The target is a minimum direct gap of 1.0 eV, within 0.1 eV. There are 10 crystals of space group I-4m2 to choose from. Candidates are calculated one by one, using PBE in VASP. The table below shows the mean nearest-neighbour distance for each candidate. These values come from earlier calculations.

```
candidate,mean nearest-neighbour distance (Å)
HfGeO4,1.950
Na2TiPbO4,2.148
Al2Ga3P5,2.382
Zn4CdTe5,2.700
ScNbSi2O8,1.714
Cd5Te3Se2,2.781
LaNbSi2O8,1.756
Al2TlP3,2.430
YNbSi2O8,1.732
ScAl2N3,1.955
```

Earlier results for crystals of space group I-4m2 show a trend. Those with a larger mean nearest-neighbour distance mostly have a smaller minimum direct gap. This guides the choice.

1. Start with HfGeO4. The calculation gives 3.1 eV.
2. The value is too high. The next crystal, Zn4CdTe5, has a larger mean nearest-neighbour distance: 2.700 Å. It gives 0.9 eV.

The search ends here. This crystal is the one sought.